We ask at which biaxial strain in the (001) plane the minimum direct gap of AlGa5N6 (Cm) reaches 1.74 eV within 0.05 eV, and answer this with PBE calculations in VASP. We compute this quantity only at -3, -1.5, 0, +1.5 and +3 %.

The first run, at +3 %, gives 1.60 eV. Because the first run sits at an extreme setting and its value falls short of the target, every remaining candidate lies on one side. The next run uses 0 % and yields 2.06 eV. A linear estimate from the last two runs puts the target near +2.1 %, so we run at +1.5 %, the closest available setting, and obtain 1.84 eV. The results for +1.5 % and +3 % enclose the target of 1.74 eV, but the available settings do not allow a closer approach. The nearest result comes from +1.5 % and equals 1.84 eV. Linear interpolation gives an estimate of about +2.1 % for the target.